For HgI (I4/mmm), the biaxial strain in the (001) plane is sought at which the minimum direct gap equals 3.13 eV to within 0.01 eV. The calculations employ G0W0@r2SCAN and were run in VASP. The structures used here were relaxed beforehand with HSE06+D3. It should be noted that results can be obtained only at -3, -2, -1 and 0 %.

The initial run was made at 0 % and produced 3.21 eV. The first run used the setting at one end of the range, and its value came out too high. That leaves only the settings on one side, so −2 % is tried next. It gives 3.06 eV. A linear estimate from the last two results places the target at about −1.1 %. The run was made at −1 %, the closest setting available, and yielded 3.14 eV. The search is therefore complete, having required three runs in total.

The runs described above are listed below in the order in which they were carried out.

```
strain (%)  minimum direct gap (eV)
0                              3.21
−2                             3.06
−1                             3.14
```